Which of 10 films that contain arsenic reaches an ionisation energy of 6.591 eV, within 0.020 eV? To answer this, the ionisation energy is computed with PBEsol in Quantum ESPRESSO for one candidate at a time. For each candidate, the mean nearest-neighbour distance is known from previous calculations. The values are as follows.

```
candidate	crystal structure	film	mean nearest-neighbour distance (Å)
InAs(110)	zinc blende	12.9 Å	2.62
Al2GaIn2As5(010)	Cm	6.2 Å	2.48
In2AsP(11-20)	R3m	8.5 Å	2.56
GaTlAsP(11-20)	P3m1	6.1 Å	2.44
SrAs2O6(11-20)	P-31m	4.9 Å	1.82
SrCd2As2(0001)	P-3m1	14.7 Å	2.76
CdAs(001)	Pbca	8.0 Å	2.54
Al3In2As4P(010)	Imm2	8.2 Å	2.46
Ga3As2P(100)	Imm2	7.9 Å	2.37
CuAsS(010)	Pnma	3.8 Å	2.20
```

In earlier results for films that contain arsenic, crystals whose mean nearest-neighbour distance is larger mostly have an ionisation energy that is lower, which serves as a guide for the selection.

1. The first candidate is In2AsP(11-20), whose ionisation energy comes out as 5.062 eV.
2. The result falls short of the target, so the search moves to SrAs2O6(11-20), whose mean nearest-neighbour distance of 1.82 Å is smaller. It gives 6.593 eV.

With this value the crystal meets the requirement, and no further candidates need to be calculated.